### Search over pressure for a target density in MgGeN2 (P3m1)

The question here is at which pressure the density of MgGeN2 (P3m1) reaches 4.508 g/cm³, within 0.010 g/cm³. We answer it with calculations using PBEsol in VASP. Results can be looked up for the settings 0, 2, 4, 6 and 8 GPa, but not for any intermediate setting.

The search begins with a run at 0 GPa. The result is 4.333 g/cm³. The value so far is too low. Since pressure raises the density, the next run moves to 4 GPa, which gives 4.452 g/cm³. A linear estimate from the last two runs puts the target near 5.9 GPa. We use the closest available setting, 6 GPa, and get 4.507 g/cm³. This meets the target within the tolerance. In total the search took three runs.